Here the strain along [001] under uniaxial stress serves as the setting to be tuned. The goal is a density of 7.25 g/cm³ for BaZr2PbO6 (P4/mmm), within 0.01 g/cm³, as calculated with PET-OMAD-S in UPET 0.3.1. The search is restricted to -1.6, -0.8, 0, +0.8 and +1.6 %, since runs are possible at these settings alone.

The search begins at 0 %, which gives 7.18 g/cm³.

The last result was too low. The correction follows from the fact that stretching a crystal usually lowers its density. The next run was made at -1.6 %. This gave 7.24 g/cm³. The target was 7.25 g/cm³, and this result lies within the tolerance. The search therefore ends.